We want the Fermi velocity of In2AsN (P3m1) at 3.661 ×10⁵ m/s, within 0.004 ×10⁵ m/s, and need the biaxial strain in the (0001) plane that gets us there. Method: PBEsol, program: FLEUR. The available settings are limited to -1, -0.5, 0, +0.5 and +1 %, and the answer must be sought among these.

We started at 0 % and got 3.588 ×10⁵ m/s. That falls short, but one run isn't enough to pick a direction. At +0.5 % we get 3.623 ×10⁵ m/s. Drawing a straight line through the last two points puts the target near +1.04 %. So next is +1 %: 3.662 ×10⁵ m/s. Good enough. At +1 % the result is 3.662 ×10⁵ m/s, so we stop here after three runs.

Below is the full list of runs described above, kept in run order.

<table>
<tr><th>strain (%)</th><th>mean Fermi velocity (×10⁵ m/s)</th></tr>
<tr><td>0</td><td>3.588</td></tr>
<tr><td>0.5</td><td>3.623</td></tr>
<tr><td>1</td><td>3.662</td></tr>
</table>